# Finding the share of Pd replaced by Ta that gives Pd (fcc) a desired density of states near the Fermi level

At which share of Pd replaced by Ta does the density of states near the Fermi level of Pd (fcc) come to 1.57 states/eV per atom, within 0.03 states/eV per atom? We settle this by calculations with r2SCAN+D3(BJ)-ATM in the unnamed code. Calculations are available only at the following settings: 0, 1.85, 3.7 and 6.25 %.

At 0 %, the first run gives 1.73 states/eV per atom. Starting at the limit of the range, the first run gave too high a value. The remaining settings all lie on one side of it. Of these, 1.85 % comes next. Its run gives 1.57 states/eV per atom. With that, the target is met within the tolerance, and the search ends.